The substitution energy of point defects in crystals that contain magnesium: a targeted search

The question addressed here is which of 10 point defects in crystals that contain magnesium has a substitution energy of 3.221 eV, within 0.200 eV. The substitution energy is calculated with PBEsol in the unnamed code, one candidate at a time. For each candidate, the distance to the site's neighbours has been obtained in earlier calculations. These values are as follows.

```
candidate    crystal structure                      defect  mean distance to neighbours (Å)
MgAl2O4                   Cmcm  Co-doped, cell of 70 atoms                           1.9984
Mg3N2                 P6_3/mmc   C-doped, cell of 70 atoms                           2.0923
MgGa2SiN4                I-42m  Ge-doped, cell of 40 atoms                           1.9125
MgCu2SiSe4              Pmn2_1  Cl-doped, cell of 32 atoms                           2.5355
Mg3Pb4Se4S3                R3m  Cl-doped, cell of 42 atoms                           2.9817
YMgAg                    P-62m  Cu-doped, cell of 27 atoms                           2.9581
MgGeO3                     R-3  Mn-doped, cell of 40 atoms                           2.1588
Mg2TaN3                   C2/m  Zr-doped, cell of 36 atoms                           2.1786
MgVO3                     Cmcm   N-doped, cell of 40 atoms                           1.5961
Mg2Zn3Te5                  R3m  As-doped, cell of 40 atoms                           2.5432
```

Earlier results for point defects in crystals that contain magnesium show that those with a larger distance to the site's neighbours mostly have a lower substitution energy. This guides the choice of candidates.

For Zr-doped Mg2TaN3, the first candidate, the calculated substitution energy is 0.668 eV. This is too low, so a crystal with a smaller distance to the site's neighbours is taken next: N-doped MgVO3, whose distance to the site's neighbours is 1.5961 Å. It gives 3.149 eV. Having reached the target after two runs, the search ends with this crystal.